**Selecting one of the crystals with the half-Heusler structure by its minimum optical phonon frequency**

Which of 11 crystals with the half-Heusler structure reaches a minimum optical phonon frequency of 243 cm⁻¹, within 6 cm⁻¹? To answer this, I computed the minimum optical phonon frequency of one candidate at a time with PBE in Quantum ESPRESSO. The mean nearest-neighbour distance of every candidate is known from earlier calculations and is given in the following table.

```
candidate  mean nearest-neighbour distance (Å)
MnPtSb                                  2.6979
TiCoAs                                  2.4295
TiPtSi                                  2.5527
ZrNiGe                                  2.5512
CuPtSb                                  2.6633
TaFeSb                                  2.5779
NbFeSb                                  2.5813
ScInSn                                  2.9988
MnPdSb                                  2.6941
KNaO                                    2.6439
KAgO                                    2.6542
```

Among crystals with the half-Heusler structure, a larger mean nearest-neighbour distance has in earlier calculations mostly gone together with a lower minimum optical phonon frequency, and I relied on this to choose the next candidate.

The search opened with CuPtSb, which yielded 129 cm⁻¹. The result lies below the target, which calls for a smaller mean nearest-neighbour distance. I took TiCoAs, at 2.4295 Å, and its calculation gave 247 cm⁻¹. This agrees with 243 cm⁻¹ within the tolerance, so no further candidates needed to be examined.